**Which of the crystals that contain aluminium has the elastic constant C11 we want**

Out of 14 crystals that contain aluminium, we look for one with an elastic constant C11 of 284.8 GPa, within 10.0 GPa, and compute the elastic constant C11 one candidate at a time with LDA in VASP. Earlier calculations already give the mean nearest-neighbour distance of each candidate, so we list them here.

```
candidate,structure,mean nearest-neighbour distance (Å)
LiAlAu2,Heusler,2.666
Al3Ga3As5P,P3m1,2.414
GaAlSb2,P-4m2,2.636
AlGa4As3P2,R3m,2.383
Al2GaSbAs2,P3m1,2.472
ScAlO3,R3c,1.898
AlCo2Mo,Heusler,2.495
AlAs,Pa-3,2.414
AlAuO2,R-3m,1.951
Al2SbAs,P3m1,2.516
Ca2TaAlO6,P4/mmm,2.015
Al2CoPt,Heusler,2.541
AlN,zinc blende,1.884
LaScAlBiO6,R3,2.011
```

For crystals that contain aluminium, earlier results tell us something useful: when the mean nearest-neighbour distance is larger, the elastic constant C11 is mostly lower. So we let the mean nearest-neighbour distance steer the search.

Our first calculation, for Al2GaSbAs2, gives an elastic constant C11 of 117.3 GPa. The result is below the target, so we go for a smaller mean nearest-neighbour distance. With Ca2TaAlO6, at 2.015 Å, we get 441.4 GPa. That is too high, so we pick a crystal with a larger mean nearest-neighbour distance: Al3Ga3As5P, at 2.414 Å, which gives 145.6 GPa. Since we're below the target, we try AlGa4As3P2, with its smaller mean nearest-neighbour distance of 2.383 Å. It gives 154.2 GPa. So here is where the search ends. The results so far and the rule we follow put the mean nearest-neighbour distance we want between 2.015 Å and 2.383 Å, but none of the untried candidates falls in that window. The closest we get is AlGa4As3P2's, at 154.2 GPa.